w2dynamics 1.1.5 on the bands of Quantum ESPRESSO 7.5 calculations with PBEsol+DMFT guide the search. The target is a Sommerfeld coefficient of 0.211 mJ/(K²·mol of atoms) for TiO (P-62m), within 0.009 mJ/(K²·mol of atoms). We vary the share of Ti replaced by Zr. The geometries are those relaxed with r2SCAN, not with the method used for the values. The DMFT results are for the paramagnetic state at 600 K. The runs exist for 0, 16.7, 50 and 83.3 %, and for no other settings.

We begin with 16.7 %. This gives 0.231 mJ/(K²·mol of atoms). The value is too high. One run does not show which way to go, so we try 50 %. It gives 0.206 mJ/(K²·mol of atoms). We are within the tolerance now, and the search stops after two runs. We interpolate between the runs. Exactly 0.211 mJ/(K²·mol of atoms) comes at about 43.3 %.